**Searching crystals of two elements for a given effective electron mass**

Which of these 14 crystals of two elements reaches an effective electron mass of 0.183 mₑ, to within 0.030 mₑ? Candidates were calculated one by one, LDA in GPAW. Before these calculations, all crystal structures were relaxed with r2SCAN+D3(BJ). The table lists the band gap for each candidate, from previous calculations.

| candidate | structure | band gap (eV) |
|---|---|---|
| BeCl2 | Ibam | 6.119 |
| PbF4 | I4/mmm | 2.028 |
| As2S3 | P2_1/c | 1.719 |
| TeSe11 | C2 | 0.653 |
| SiBr4 | P2_1/c | 3.810 |
| InBr3 | C2/m | 2.224 |
| SnSe2 | Ibam | 1.075 |
| PtO2 | CdI2 type | 1.190 |
| SiP2 | Pbam | 1.079 |
| GaSe | P6_3mc | 0.728 |
| BiBr3 | C2/m | 2.543 |
| Bi2S3 | Pnnm | 0.449 |
| TeCl | C2/m | 0.540 |
| HgI | I4/mmm | 1.318 |

The choice is guided by earlier results for crystals of two elements, where a larger band gap mostly came with a larger effective electron mass.

The calculated effective electron mass of BiBr3, the first candidate, is 0.635 mₑ. Above target, so the next candidate has a smaller band gap: Bi2S3 at 0.449 eV. It gives 0.144 mₑ. Linear estimate from the last two points: band gap about 0.615 eV. Nearest candidate left: TeSe11 at 0.653 eV. Result: 0.166 mₑ. This crystal meets the target within the tolerance. Total: three runs.